The share of Zn replaced by Mg giving a density of 5.5 g/cm³ ± 0.1 g/cm³ for Zn3HgSe2S2 (Cm) is sought. Runs are made with PBE in VASP 6.6.1. Calculations can be carried out at 0, 33.3, 50, 83.3 and 100 % and at no other settings.

At 83.3 %, 4.2 g/cm³ is obtained.

Too low, but one run does not show which way to go. At 100 %, 4.0 g/cm³ is obtained.

Wrong direction. A run on the other side, at 33.3 %, gives 5.0 g/cm³.

Since the last step fell short, the setting is moved on to 0 %, which gives 5.5 g/cm³.

The result lies within the tolerance of the target, so the search was ended after four runs.

The table below lists each run described above, in the sequence in which it was made.

\begin{tabular}{lr}
\hline
share replaced (\%) & density (g/cm³) \\
\hline
83.3 & 4.2 \\
100 & 4.0 \\
33.3 & 5.0 \\
0 & 5.5 \\
\hline
\end{tabular}